This section looks for the share of Cu replaced by Ag at which AlNiCu3 (Cm) has a lattice parameter b of 2.745 Å. A deviation of 0.010 Å is allowed. The calculations use MACE-MPA-0 in MACE. Runs are possible only at the following settings: 0, 33.3, 50, 83.3 and 100 %.

The search begins at 100 %. Here the result is 2.873 Å. A value above the target at the end of the range leaves only one direction open. The run with 83.3 % comes next and gives 2.847 Å.

I drew a straight line through the last two results. It meets the target at about 18 %. The nearest setting is 33.3 %, which gives 2.743 Å. This value is close enough to 2.745 Å. No further runs are needed.